# Search of crystals that contain hafnium for a specified value of band gap

Among 11 crystals that contain hafnium, which one has a band gap of 1.811 eV, to within 0.200 eV? Candidates are calculated one after the other with MS2 in GPAW.

The following table gives the formation energy of each candidate, taken from previous calculations.

```
candidate         structure  formation energy (eV/atom)
HfRhAs         half-Heusler                      -0.952
HfRu              CsCl type                      -0.825
HfGaAu         half-Heusler                      -0.536
HfTeF2               P4/mmm                      -2.346
HfPbO3     cubic perovskite                      -2.479
HfMnIrGe              F-43m                      -0.538
BaHfN2               P4/nmm                      -1.361
CaHfN2               P4/nmm                      -1.402
HfMo              CsCl type                       0.045
HfO2               P4_2/nmc                      -3.487
HfO2               fluorite                      -3.468
```

Earlier results for crystals that contain hafnium show that those with a higher formation energy mostly have a smaller band gap. This relation is used to guide the choice of candidates. The first calculation is carried out for HfO2 (P4_2/nmc) and yields a band gap of 4.784 eV. Being above the target, this result points to a crystal with a higher formation energy. BaHfN2, whose formation energy is -1.361 eV/atom, gives 1.374 eV. A linear estimate from the two most recent results puts the target near a formation energy of -1.633 eV/atom. The nearest remaining candidate is CaHfN2 (-1.402 eV/atom), which yields 1.930 eV. With this result the search is complete after three runs. The crystal matches 1.811 eV within the tolerance.